## Screening crystals of space group P4/nmm for a target volume per atom

Among 9 crystals of space group P4/nmm, one with a volume per atom of 25.865 Å³, within 0.300 Å³, is sought. Calculations with optB88-vdW in SIESTA are run one candidate at a time.

The following table lists the candidates with their mean atomic mass, known beforehand.

| candidate | mean atomic mass (u) |
|---|---|
| CuCl | 49 |
| LaSCl | 69 |
| CaCdPF | 51 |
| LaSBr | 84 |
| SrO | 52 |
| LaSF | 63 |
| BaBrF | 79 |
| CaHgBiF | 117 |
| ZrAg | 100 |

For crystals of space group P4/nmm, earlier results link the mean atomic mass and the volume per atom. A higher mean atomic mass mostly means a larger volume per atom. The choice of candidates follows this rule. For LaSCl, the first candidate, the calculated volume per atom is 24.165 Å³. The value falls short of the target. BaBrF, whose mean atomic mass is higher at 79 u, is calculated next. It gives 25.711 Å³. The value fits the target within the tolerance. The search ends after two runs.